In this example, runs with PBEsol in GPAW 26.7.0 are made at different settings of pressure until the lattice parameter c of GaInAs2 (P-4m2) lies within 0.01 Å of 5.87 Å. The admissible settings are 0, 1.5, 3, 4.5 and 6 GPa, and no values between them are computed.

The first run, at 0 GPa, gives 5.90 Å. So far the value is too high. It is known that pressure usually shortens the lattice parameters. The search therefore moves to 1.5 GPa, with the result 5.86 Å.

This is within the tolerance, so the search ends. By interpolation between the runs, the exact target of 5.87 Å would lie at about 1.13 GPa.